Which biaxial strain in the (10-10) plane gives the target strain normal to the plane for Si (P6_3/mmc)

I wanted to find the biaxial strain in the (10-10) plane at which Si (P6_3/mmc) had a strain normal to the plane of -1.43 %, to within 0.20 %, and ran PET-OMat-S calculations in UPET to find it. I was limited to runs at -3, -1.5, +1.5 and +3 %, so no intermediate settings were tried.

At +1.5 %, the first result was -0.71 %. With the result too high, I used the fact that a crystal that is stretched in a plane usually gets thinner across it to pick the side of the next step. +3 % gave -1.31 %. That matched the target of -1.43 % within the tolerance, so I stopped.